SnTe (rock salt): mean nearest-neighbour distance as a function of biaxial strain in the (110) plane

For SnTe (rock salt), the biaxial strain in the (110) plane was sought at which the mean nearest-neighbour distance equalled 3.194 Å to within 0.002 Å. The mean nearest-neighbour distance was calculated with PET-MAD-S 1.6 using UPET. The calculations were restricted to -2, -1, 0, +1 and +2 %, and no other settings were available.

Starting at -1 %, the calculation gave a value of 3.161 Å. The current value was too low, and because stretching a crystal usually moves its atoms apart, the search turned to the side this implied. At +1 % the result was 3.199 Å.

With the target enclosed by the runs at -1 % and +1 %, the next calculation was carried out at 0 % and yielded 3.194 Å. The value was within the tolerance, so the search concluded after three runs.

The runs described above are listed below in the order in which they were made.

```
strain (%)  mean nearest-neighbour distance (Å)
-1                                        3.161
1                                         3.199
0                                         3.194
```